### Screening crystals of four elements for a given maximum zone-centre phonon frequency without LO shift

To find a maximum zone-centre phonon frequency without LO shift of 249 cm⁻¹, within 20 cm⁻¹, among 11 crystals of four elements, I ran PET-OMat-S calculations in UPET for one candidate after another. For each candidate, the bulk modulus from earlier calculations is as follows.

```
candidate    structure  bulk modulus (GPa)
Co4Ni4Si3Ge         Pm              199.89
CsFeNiAs2        I-4m2               39.24
In2CoNiCu2       P-6m2              117.53
Ta5VC3N3          Imm2              281.48
K2Hg3Ge2Te8         C2               11.79
Y2Sc3AlN6         C2/m              181.99
ZnCu2GeSe4         I-4               60.77
ScAlIn2As4        P3m1               52.62
MgZnHg3Te5        Imm2               34.52
YSc2Ga2N5          R3m              181.05
Lu2FeRuSi2       P-4m2              103.52
```

Among crystals of four elements, a higher bulk modulus has generally gone together with a higher maximum zone-centre phonon frequency without LO shift in earlier results. The selection here is guided accordingly.

The calculation for YSc2Ga2N5, the first candidate, gives 655 cm⁻¹.

Since the result is above the target, I chose a crystal with a lower bulk modulus, namely K2Hg3Ge2Te8 (11.79 GPa), which gave 224 cm⁻¹.

A linear estimate from the last two points places the target near a bulk modulus of 21.61 GPa. The closest remaining candidate is MgZnHg3Te5, at 34.52 GPa, which yielded 257 cm⁻¹.

This crystal is accordingly the one that was being looked for, and no further candidates need to be examined.